## Finding the strain along [100] under uniaxial stress at which CrW2CN2 (Amm2) reaches a target density

The goal is a density of 13.07 g/cm³ for CrW2CN2 (Amm2), within 0.01 g/cm³, by adjusting the strain along [100] under uniaxial stress. The runs below were done with PET-OMat-S in UPET 0.3.1. Only the following settings can be run: -1, -0.5, 0, +0.5 and +1 %.

I started at 0 %, which gives 12.99 g/cm³. So far the result is too low, and because stretching a crystal usually lowers its density, the search moves to −0.5 %. That run gives 13.03 g/cm³. A straight line through the last two runs reaches the target at about −1.00 %. The nearest available setting is −1 %, which gives 13.07 g/cm³. That counts as a match for the target, and the search is finished after three runs.

Below is a summary of the runs discussed so far, listed in the order they were done.

```
strain (%)  density (g/cm³)
0                     12.99
−0.5                  13.03
−1                    13.07
```